Search among 11 crystals that contain magnesium for one with a band gap of 2.9 eV, with a tolerance of 0.1 eV. The band gap of each candidate is calculated in turn, with PBE in CP2K 2026.2.

Previous calculations give these mean nearest-neighbour distances for the candidates.

```
candidate,structure,mean nearest-neighbour distance (Å)
NaMgAs,P4/nmm,2.818
Ca2MgGe2Pb,P-4m2,3.036
Mg2SO,P4/mmm,2.414
MgCu2Sn,P6_3/mmc,2.586
MgZn5S6,Pmm2,2.373
Mg4ZrTiO8,C2/m,2.011
MgSn3S4,R-3m,2.844
MgZn3S4,P3m1,2.372
MgCd2Se2S,P-3m1,2.781
Mg3ZnSe4,Cmmm,2.714
Mg2TeS,P-4m2,2.591
```

For crystals that contain magnesium, past results show a larger mean nearest-neighbour distance usually together with a smaller band gap. Candidates are picked accordingly.

The search starts with MgCd2Se2S, whose band gap comes out at 0.4 eV.

The result lies below the target, so the search moves to a smaller mean nearest-neighbour distance. Mg4ZrTiO8, at 2.011 Å, gives 2.9 eV.

Found it. This crystal meets the tolerance after two runs.